Looking for the right density among crystals that contain aluminium

We're looking among 9 crystals that contain aluminium for one with a density of 5.7 g/cm³, to within 0.1 g/cm³. We work through them one by one, using r2SCAN in VASP 6.6.1.

Here's the mean atomic mass of each candidate, which we already know:

```
candidate,structure,mean atomic mass (u)
Al4InP4N,R3m,36.1
Al3Ga2Sb4As,Imm2,78.2
Al3Ga2InP6,P31m,43.4
BaLaAlO4,I4mm,52.5
AlIr,P2_13,109.6
Al2GaIn2Sb4As,C2,91.5
TiTaNbAl9,Cm,47.0
Al4SbAsP2,I-42m,45.8
Al2GaBi2P,Imm2,95.4
```

In crystals that contain aluminium, the trend from earlier results is that the density is mostly higher where the mean atomic mass is higher. We'll let that guide the choice. Our first calculation is for AlIr, and it gives 13.0 g/cm³. The value being too high, the search turns to Al4SbAsP2, which has a lower mean atomic mass (45.8 u). Its calculated value is 3.3 g/cm³. Too low. Next is Al3Ga2Sb4As, whose mean atomic mass is higher at 78.2 u, and it gives 4.7 g/cm³. From a straight line through the last two results, the target sits at about 101.3 u in mean atomic mass. Nearest of the remaining candidates is Al2GaBi2P (95.4 u), which gives 5.7 g/cm³. That matches the target of 5.7 g/cm³ within the tolerance, so this crystal is the one we wanted.